# Tuning the mean nearest-neighbour distance of GaInS3 (C2/m) by biaxial strain in the (001) plane

To find the biaxial strain in the (001) plane at which the mean nearest-neighbour distance of GaInS3 (C2/m) comes to 2.333 Å within 0.001 Å, we ran PET-OMAD-S calculations in UPET. The possible settings were -0.5, 0, +0.5 and +1 %, and runs were restricted to these.

The first run, at +1 %, gave 2.341 Å. Because stretching a crystal usually moves its atoms apart and the last result was too high, the next setting followed directly: 0 %. Its run gave 2.336 Å. Drawing a straight line through the last two results put the target near −0.60 %. The closest setting we could use was −0.5 %. It gave 2.333 Å. This was within the tolerance, so the search ended after three runs.